The task is to identify, from 13 crystals that contain zirconium, a crystal whose elastic constant C11 equals 180 GPa within 10 GPa. I proceed candidate by candidate, calculating the elastic constant C11 with PET-OMAD-S in UPET 0.3.1. From earlier calculations, the volume per atom of each candidate is already known. I list these values in the following table.

```
candidate        structure  volume per atom (Å³)
Zr3Hf2N5              R-3m                 11.62
ZrTi3Ge2              I4mm                 16.75
Zr5SiN8               R-3m                 12.49
ZrTaNb2N4            P-6m2                 10.74
ZrNi2Sn            Heusler                 15.09
ZrTiN2                R-3m                 10.54
Zr3CN2               P-3m1                 12.11
Li2ZrMoO6               R3                 10.63
ZrZnSb2                R3m                 30.59
ZrVC2               P4/mmm                 10.83
ZrPd12Si3Ge2           P-6                 14.54
ZrAlAu        half-Heusler                 20.39
ZrTiMo4N6            P-3m1                 10.06
```

My choice is guided by earlier results for crystals that contain zirconium, in which those with a larger volume per atom mostly show a lower elastic constant C11.

1. The first candidate is ZrPd12Si3Ge2, with an elastic constant C11 of 234 GPa.
2. As the value is too high, I went on to ZrTi3Ge2, whose volume per atom of 16.75 Å³ is larger. The calculation gives 154 GPa.
3. The straight line through the previous two points meets the target at a volume per atom near 16.03 Å³. I chose ZrNi2Sn, at 15.09 Å³, as the nearest remaining candidate and found 186 GPa.

This crystal is the one sought, and three runs were enough to find it.